For KAs4IO6 (P6/mmm), the biaxial strain in the (0001) plane is varied until the volume per atom reaches 20.26 Å³ within 0.02 Å³, with each run calculated by PBE in Quantum ESPRESSO 7.5. The choice is limited to 0, +0.5, +1 and +1.5 %, because runs were possible only at these settings.

We start at 0 %, which gives 19.99 Å³. Up to this point the value was too low. It is known that stretching a crystal usually gives it more volume, so the search moved to +0.5 % and obtained 20.13 Å³.

A linear estimate from the last two runs puts the target at about +0.96 %, so the next run is at +1 %, the nearest setting available. It gives 20.27 Å³. This is within the tolerance, so the search ended after three runs.

The runs described so far are summarised below in the order in which they were made.

```
strain (%)  volume per atom (Å³)
0                          19.99
0.5                        20.13
1                          20.27
```